**Selecting from films that contain germanium by ionisation energy**

Among 10 films that contain germanium, we want one with an ionisation energy of 6.7 eV, give or take 0.1 eV. The calculations use PBEsol in VASP 6.6.1 and treat one candidate per run.

For each candidate, the mean nearest-neighbour distance is already available from earlier calculations. The values are as follows.

| candidate | crystal structure | film | mean nearest-neighbour distance (Å) |
|---|---|---|---|
| Ge4SnTe4Se(11-20) | R3m | 8.4 Å | 2.74 |
| ZrGeO4(101) | I4_1/a | 8.8 Å | 1.82 |
| Al4GeO8(001) | C2/m | 7.6 Å | 1.79 |
| InAgGe2O6(11-20) | R-3 | 5.2 Å | 1.86 |
| Si2GeN4(010) | P2_1/m | 7.4 Å | 1.71 |
| Si2GeC(11-20) | R3m | 3.5 Å | 1.94 |
| Si3GeC2(100) | Imm2 | 8.0 Å | 1.95 |
| Y2HfGeO7(010) | Cm | 4.6 Å | 1.90 |
| SiGeN2O(100) | P2_1 | 9.6 Å | 1.68 |
| GeSnSb2Te5(010) | Cm | 12.2 Å | 2.83 |

To choose the next candidate, the workflow relies on earlier results for films that contain germanium: in these, a larger mean nearest-neighbour distance mostly comes with a lower ionisation energy.

The search begins with Si2GeN4(010), whose ionisation energy is 5.9 eV. The target lies above this result, so the search continues with SiGeN2O(100), which has a smaller mean nearest-neighbour distance of 1.68 Å. It yields 6.8 eV. Its result is within the tolerance, so the search stops here with this crystal as the answer.